### Which volume per atom gives Ru (diamond) the wanted pressure

This search looks for the volume per atom that gives Ru (diamond) a pressure of 0.6 GPa, within 3.0 GPa. Each run is a calculation with r2SCAN in VASP. The calculations could be run only at 17.21, 19.046, 19.83, 21.427 and 22.22 Å³.

The first run, at 19.046 Å³, gives 9.0 GPa.

The value stands too high at this point. Because a smaller volume means a higher pressure, the right move is clear. The search goes to 21.427 Å³. There it finds -10.9 GPa.

A linear estimate from the last two runs puts the target near 20.05 Å³. We run at 19.83 Å³, the nearest setting. The result is 0.8 GPa.

At 19.83 Å³, the result is 0.8 GPa. That meets the target of 0.6 GPa. The search took three runs.